### Ionisation energy across films that contain oxygen: a targeted search

With HSE06 in VASP, 11 films that contain oxygen are calculated one at a time until an ionisation energy within 0.10 eV of 7.81 eV is found. Geometries were taken from a prior relaxation with PBEsol.

For each candidate, the band gap is already available from previous calculations, as follows.

| candidate | crystal structure | film | band gap (eV) |
|---|---|---|---|
| SrO(110) | rock salt | 5.4 Å | 2.06 |
| Mg2ZnO3(10-10) | P-3m1 | 5.2 Å | 2.72 |
| BiVO4(110) | I4_1/amd | 7.7 Å | 3.43 |
| Sc2TiSiO7(010) | Cm | 4.3 Å | 4.85 |
| Sc2O3(11-20) | R3m | 10.2 Å | 4.86 |
| NbInO4(001) | P2/c | 10.3 Å | 4.24 |
| Al2O3(0001) | R-3c | 10.8 Å | 6.41 |
| Sc2SnSe2O3(001) | – | 10 Å, Se at the surface | 0.76 |
| GaPO4(100) | I-4 | 4.9 Å | 4.85 |
| ZnO(10-10) | wurtzite | 11.2 Å | 2.49 |
| AgBiO2(010) | C2/m | 3.5 Å | 3.06 |

Earlier work on films that contain oxygen shows that a larger band gap is mostly found together with a higher ionisation energy, and this is used to direct the search.

The calculation of Mg2ZnO3(10-10), as first candidate, yields 6.62 eV.

This is too low, so a crystal with a larger band gap is taken next: NbInO4(001), with 4.24 eV. It gives 7.82 eV.

This crystal is therefore the one sought, and no further candidates are examined.